# Searching crystals of space group Cmmm for a target maximum zone-centre phonon frequency without LO shift

We search 9 crystals of space group Cmmm for one with a maximum zone-centre phonon frequency without LO shift of 889.1 cm⁻¹, within 20.0 cm⁻¹. Each candidate is calculated in turn with r2SCAN in the unnamed plane-wave code.

From earlier calculations, the candidates have the following mean nearest-neighbour distances.

| candidate | mean nearest-neighbour distance (Å) |
|---|---|
| Mg3ZnSe4 | 2.7005 |
| BaCu3O4 | 2.0288 |
| ThVB4 | 2.0280 |
| AlWSe4 | 2.4809 |
| AlWO4 | 1.8959 |
| Mg7ZnSe8 | 2.7083 |
| SrCu2O3 | 2.0129 |
| Sc3AlN4 | 2.1748 |
| AlWS4 | 2.3521 |

In earlier results for crystals of space group Cmmm, a larger mean nearest-neighbour distance usually came with a lower maximum zone-centre phonon frequency without LO shift. The search makes use of this. The search begins with AlWSe4. Its calculated maximum zone-centre phonon frequency without LO shift is 353.6 cm⁻¹. The result is below the target. Next is AlWO4, with a smaller mean nearest-neighbour distance of 1.8959 Å, which gives 890.4 cm⁻¹. This crystal meets the target of 889.1 cm⁻¹, so the search stops after two runs.